Finding a crystal with a chosen minimum direct gap among crystals of three elements

The minimum direct gap of 14 crystals of three elements is to be calculated with PBE+D3(BJ) in VASP, one candidate at a time, until one meets 0.4 eV within 0.1 eV. Before these calculations, the structures had been relaxed with r2SCAN. The following table collects the mean atomic mass, which is known in advance for all candidates.

```
candidate  structure  mean atomic mass (u)
Mg4Se3S5          P1                 41.20
CuPN2          I-42d                 30.63
Ga2HgSe4         I-4                 93.70
Al4Sb3As         R3m                 68.52
Al2AsP           R3m                 39.96
Ga3AsP2         P3m1                 57.67
Cd3TeSe2      P6_3mc                103.80
ZnGeP2         I-42d                 49.99
In4Te5S           Cm                112.93
Al3AsP2         P3m1                 36.30
Cs5NaSe3       P-62m                102.72
In3AsP2         P3m1                 80.22
MgGa2O4         Imma                 32.54
Al2AsP         P-4m2                 39.96
```

For crystals of three elements, earlier results indicate that the minimum direct gap is mostly smaller where the mean atomic mass is higher, and the search made use of this.

The first calculation, for Al2AsP (P-4m2), yields 1.5 eV.

The result is above the target, so In3AsP2, with a higher mean atomic mass of 80.22 u, is calculated next and gives 0.2 eV.

A straight line through the last two results puts the target at a mean atomic mass of about 74.03 u. Of the remaining candidates, Al4Sb3As comes closest (68.52 u), and it gives 0.4 eV.

This is the crystal that was sought, and the search ends here.